For SnSb2Te4 (single layer), runs with PBEsol in VASP 6.6.1 search for the biaxial strain in its plane that brings the band gap to 0.580 eV, within 0.008 eV. Sampling is restricted to -1.5, 0, +1.5 and +3 %, with nothing in between.

A first calculation at 0 % returns 0.562 eV. One point cannot show which way raises the value, so a second run is made at −1.5 %: 0.600 eV. Closest to the target of 0.580 eV is 0 %, at 0.562 eV, but it still lies outside the tolerance, as does the other neighbouring setting. The two settings, −1.5 % and 0 %, bracket the target. A straight line between their results meets it at about −0.7 %.